Using VASP with PBEsol, I searched for the biaxial strain in the (111) plane at which the volume per atom of Li2AuSn (F-43m) comes to 16.10 Å³, within 0.06 Å³. The runs are limited to the following settings: -2.4, -1.2, 0, +1.2 and +2.4 %.

Run 1 at 0 % comes out at 16.67 Å³.

The value so far is too high. Since stretching a crystal usually gives it more volume, the next run goes to −1.2 %, which gives 16.37 Å³.

The last two runs, joined by a straight line, hit the target at roughly −2.3 %. −2.4 % is the nearest setting I can use, and it gives 16.09 Å³.

Done. At −2.4 % the result is 16.09 Å³, within range of 16.10 Å³, after three runs.